For Al3Ga5Se8 (P3m1), we look for the biaxial strain in the (0001) plane that brings the minimum direct gap to 0.717 eV, allowing a deviation of 0.030 eV, and we do so by running PBE+D3 calculations in CP2K. Before these calculations were made, the crystal structures had been relaxed with a different method, PBE+D3(BJ). The calculations, however, can be carried out only at 0, +1, +2 and +3 %, so any answer has to come from among these settings.

The search opens with a run at 0 %, which gives 1.189 eV. The first run was made at one end of the range of settings, and its value came out too high. Only settings on one side of it are left to try, so we turn next to +1 %, which gives 0.958 eV. By a linear estimate from the last two runs, the target should lie at about +2.0 %. The run at +2 %, the nearest setting available, gives 0.735 eV. That falls within the tolerance, so no further runs are needed, and the search is complete after three runs.

The table below collects all of the runs just described, listed in the order in which they were carried out.

```
strain (%),minimum direct gap (eV)
0,1.189
1,0.958
2,0.735
```